Searching films with (11-20) faces that contain selenium for a target minimum direct gap

We want to find, among 10 films with (11-20) faces that contain selenium, one with a minimum direct gap of 1.732 eV, give or take 0.060 eV. Candidates are calculated one after another with LDA in VASP. We already have the mean nearest-neighbour distances of all the candidates from earlier work:

```
candidate        crystal structure    film  mean nearest-neighbour distance (Å)
CdHgTeSe(11-20)               P3m1   4.4 Å                                 2.59
Mg4Se3S(11-20)                 R3m   6.2 Å                                 2.45
Mg2SeS(11-20)                  R3m  10.1 Å                                 2.41
Pb2SeS(11-20)                  R3m   4.2 Å                                 2.71
MgSnSeS(11-20)                 R3m   5.9 Å                                 2.54
LiBSe2(11-20)                 P3m1   3.5 Å                                 2.04
Hg2TeSe(11-20)                P3m1   4.4 Å                                 2.59
YAgSe2(11-20)                 P3m1   6.2 Å                                 2.58
Zn2TeSe(11-20)                P3m1   6.1 Å                                 2.42
Zn4SeS3(11-20)                P3m1   3.8 Å                                 2.23
```

Among films with (11-20) faces that contain selenium, a larger mean nearest-neighbour distance has mostly gone with a smaller minimum direct gap in earlier results. We use this to choose the next candidate. Starting with Mg4Se3S(11-20), the result is 2.635 eV. Too high, then, so we look for a larger mean nearest-neighbour distance and pick Pb2SeS(11-20) (2.71 Å). The result is 1.742 eV. This crystal is the one sought, which ends the search after two runs.